The question here is which share of In replaced by Ga brings the band gap of In2AsP (P-4m2) to 0.825 eV, within 0.040 eV. We answer it with PBE+D3(BJ) calculations in GPAW 26.7.0. These calculations start from structures that had already been relaxed with another method, PBE. The choice is limited to the settings that can actually be calculated, namely 0, 50, 75 and 100 %.

The search opens at 50 %, with a result of 0.328 eV. That lies below the target. To see which way to go, a second run is made at 100 %, and it gives 0.852 eV. With this result inside the tolerance, the search is complete after two runs.